Among 12 crystals of two elements, the search looks for an effective electron mass of 0.27 mₑ, allowing 0.02 mₑ. Each candidate is calculated separately with r2SCAN+rVV10 in the unnamed code. Earlier calculations give the minimum direct gap of each candidate:

```
candidate	structure	minimum direct gap (eV)
CO2	rutile	7.7
PbO	Pbcm	2.7
SnO	Pmn2_1	2.4
WS2	R3m	2.0
GeS	Pnma	1.3
Ge3N4	P6_3/m	2.7
SnS2	CdI2 type	2.2
SiS2	CdI2 type	2.3
InTe	P6_3/mmc	0.8
MgS	Cmcm	3.8
Se2C	Pa-3	2.7
CsF	rock salt	6.1
```

Earlier results for crystals of two elements show that those with a larger minimum direct gap mostly have a larger effective electron mass. This guides the choice of candidates.

1. Run 1: CO2, with an effective electron mass of 0.70 mₑ.
2. Since the value is above the target, the search moves to a smaller minimum direct gap. MgS, at 3.8 eV, yields 0.52 mₑ.
3. The result exceeds the target. Next comes PbO, whose minimum direct gap is smaller at 2.7 eV. Result: 0.34 mₑ.
4. By a linear estimate, the target corresponds to a minimum direct gap of about 2.3 eV. Among the remaining crystals, SiS2 at 2.3 eV is closest. It gives 0.38 mₑ.
5. With SiS2, the value moved away from the target instead of toward it. The minimum direct gap is only a rough guide. The search proceeds. Since the value is above the target, the search moves to a smaller minimum direct gap. WS2, at 2.0 eV, yields 0.56 mₑ.
6. WS2 moved the value away from the target. The minimum direct gap is therefore not the only factor, and the search continues. Since the value is above the target, the search moves to a smaller minimum direct gap. InTe, at 0.8 eV, yields 0.27 mₑ.

This crystal is the one sought, and the search stops after six runs.